Among sheets that contain molybdenum, a crystal with a given ionisation energy

Here 10 sheets that contain molybdenum are searched for an ionisation energy of 5.50 eV, within 0.03 eV, with one candidate at a time calculated by LDA in SIESTA. For each candidate, earlier calculations give the mean nearest-neighbour distance shown in the table.

```
candidate                           form  mean nearest-neighbour distance (Å)
MoSe2      turned 180°, Se over a hollow                                 2.53
NbReMo2S8                   single layer                                 2.38
MoS2                            4 layers                                 2.39
W2MoSe6                     single layer                                 2.53
WMoSe4                          3 layers                                 2.53
Mo2SeS3                         2 layers                                 2.41
MoTe2                       single layer                                 2.72
WMoS4                           3 layers                                 2.39
ZrMo2O8                     single layer                                 1.78
WMoSe2S2                    single layer                                 2.43
```

For sheets that contain molybdenum, earlier results indicate that the ionisation energy is mostly lower where the mean nearest-neighbour distance is larger. The search uses this as a guide.

1. For NbReMo2S8, the first candidate, the result is 6.13 eV.
2. Next, because the value is too high, comes MoSe2, whose mean nearest-neighbour distance of 2.53 Å is larger. Its result is 5.49 eV.

The crystal thus meets the target within the tolerance, and the search ended.